At which pressure does the lattice parameter a of KLaZr2O6 (P4/mmm) come to 4.109 Å, within 0.004 Å? This is determined below with PET-OMAD-S in UPET. The settings considered here are restricted to 0, 2.5, 5 and 10 GPa.

The first run, at 5 GPa, yields 4.086 Å.

It is known that pressure usually shortens the lattice parameters. With the current value too low, the calculation was therefore repeated at 0 GPa, which yielded 4.131 Å.

A linear estimate from the last two runs places the target near 2.4 GPa. The closest setting available is 2.5 GPa, and it yields 4.107 Å.

The target is thus reached within the tolerance, and the search was completed after three runs.